Finding the pressure that gives SnO2 (rutile) the wanted volume per atom

To find out at which pressure the volume per atom of SnO2 (rutile) equals 12.37 Å³ within 0.02 Å³, a series of PBEsol runs was made in SIESTA. The available runs cover 0, 1.5, 3 and 6 GPa, and nothing in between or beyond.

The search begins at 0 GPa, with a result of 12.57 Å³.

The value so far is too high. Since pressure lowers the volume per atom, the next setting to try is 3 GPa, which gives 12.36 Å³.

That counts as a match for the target, and the search ends here after two runs.

Between the runs, an interpolated estimate for exactly 12.37 Å³ is about 2.86 GPa.